We search 13 crystals of space group Pm for one with a band gap of 0.53 eV, within 0.08 eV, computing candidates one by one with HSE06 in the unnamed plane-wave code. The structures had been relaxed beforehand with rVV10. Each candidate's mean atomic mass is known beforehand and given below.

```
candidate   mean atomic mass (u)
Ge3SnTeSe3                  87.6
Pb4S3O                     117.6
GePb3Se4                   126.3
CrMoO6                      30.5
SnPb3TeSe3                 138.1
Pb4TeSeS2                  137.4
Sn4TeSeS2                   93.2
Pb4SO3                     113.6
WMo3O12                     41.5
CrMo3O12                    33.2
WMoO6                       47.0
Ge4TeSeS2                   70.2
Cr3WO12                     33.2
```

For crystals of space group Pm, earlier results mostly pair a higher mean atomic mass with a smaller band gap. Candidates are picked with this in mind.

We start with Cr3WO12, which gives 2.30 eV. Too high. Moving to a higher mean atomic mass, we try Pb4S3O (117.6 u) and get 0.62 eV. A linear estimate based on the last two results gives a mean atomic mass of about 122.1 u. Of the remaining crystals, GePb3Se4 is closest at 126.3 u, and its result is 0.53 eV. Here the search ends, since this is the crystal that was looked for.